Target: a density of 16.30 g/cm³ for TaW2Mo (P2/m), within 0.02 g/cm³. To get there, the biaxial strain in the (001) plane is changed and each run is calculated in GPAW 26.7.0 with PBEsol. Calculations are limited to 0, +0.75, +1.5 and +2.25 %.

The first setting tried is 0 %, which gives 16.73 g/cm³.

Current value too high. As stretching a crystal usually lowers its density, +0.75 % is the setting to try now. It gives 16.59 g/cm³.

The last two runs, joined by a straight line, put the target near +2.30 %. Next is +2.25 %, the nearest available, with 16.30 g/cm³.

Target reached, and the search ends after three runs.